### Searching over the biaxial strain in the (001) plane for a wanted in-plane stress in Ti3MoSi3Ge (Pmm2)

The question is at what biaxial strain in the (001) plane the in-plane stress of Ti3MoSi3Ge (Pmm2) equals -4.045 GPa, give or take 0.400 GPa. Each run is a PET-MAD-S 1.6 calculation in UPET. The available settings are -2.4, -1.2, +1.2 and +2.4 %, and no others.

The search begins at -1.2 %, with a result of -1.935 GPa. The value so far is too high. Since more stretching needs more tensile stress, the next setting to try is -2.4 %. It gives -4.207 GPa. That matches -4.045 GPa within the tolerance, so no more runs are needed. If exactly -4.045 GPa is wanted, interpolation between runs points to about -2.31 %.